The pressure is sought at which the lattice parameter c of SrZrAl2O6 (P4/mmm) reaches 7.349 Å, within 0.003 Å. This is answered by calculations with r2SCAN+D3(BJ) in the unnamed plane-wave code. No settings other than 0, 2, 4 and 6 GPa can be used for the runs.

The starting point is 6 GPa. There, 7.285 Å is found. 2 GPa is chosen next. The reason is that the current value is too low and pressure usually shortens the lattice parameters. The run at 2 GPa gives 7.328 Å.

By a linear estimate, about 0.0 GPa is needed. This is rounded to 0 GPa. There, 7.351 Å is obtained. The result is close enough to 7.349 Å, and the search is complete.